The volume per atom of RbIn2Au4 (I4/mcm) depends on the strain along [001] under uniaxial stress. We seek the setting that gives 23.032 Å³, within 0.001 Å³, using calculations with PBEsol in the unnamed plane-wave code. The admissible settings for a run are -0.8, 0, +0.8 and +1.6 %. No other values can be treated.

The calculation at 0 %, our starting point, gives 23.029 Å³.

This value is too low. One run alone cannot show which way to go, so we next calculate at -0.8 %, with the result 23.032 Å³.

This value is close enough to 23.032 Å³, and the search is complete after two runs.